We search 14 crystals that contain oxygen for a minimum direct gap of 5.13 eV, allowing 0.20 eV. One candidate at a time is calculated with r2SCAN in VASP. For all candidates, the mean atomic mass is known in advance:

```
candidate          structure  mean atomic mass (u)
Sc2AsPO8               I-4m2                 26.98
LaAlO3                   R3m                 42.78
NaSr2AuO4             P4/mmm                 57.40
Sr2In2O5                Ima2                 53.88
Zn3CdO4                   Cm                 46.57
ZrTiSn2O6              Fm-3m                 47.25
MgZnCd2O4             Cmc2_1                 47.31
YScO3       cubic perovskite                 36.37
Ba2YTaO6               Fm-3m                 64.05
HfWSi2O8                Imm2                 45.54
YSc2AlO6                  R3                 30.18
TiNiO3                   R3c                 30.91
Li14P2N6O3               P-3                 11.65
MgAlInO4                 R3m                 32.87
```

Earlier results for crystals that contain oxygen show that those with a higher mean atomic mass mostly have a smaller minimum direct gap. This guides the choice of the next candidate.

1. The first candidate is ZrTiSn2O6, with a minimum direct gap of 2.14 eV.
2. This is too low, so the next candidate has a lower mean atomic mass: Sc2AsPO8, at 26.98 u. It gives 4.97 eV.

The match is within the tolerance, so the search over crystals is complete.